Search over biaxial strain in its plane for a chosen mean nearest-neighbour distance of VWTe2S2 (single layer)

This search determined the biaxial strain in its plane at which the mean nearest-neighbour distance of VWTe2S2 (single layer) equalled 2.4997 Å within 0.0020 Å, using PBE in VASP 6.6.1. Calculations could be carried out only at -1.5, 0, +1.5 and +3 %.

The search began at 0 %, where the calculation gave 2.4888 Å. It was known that stretching a crystal usually moves its atoms apart. As the value was too low, +3 % was chosen next, and it gave 2.5122 Å. The straight line through the two most recent results crossed the target near +1.4 %. At +1.5 %, the nearest available setting, the result was 2.4990 Å. This met the tolerance, and the search stopped after three runs.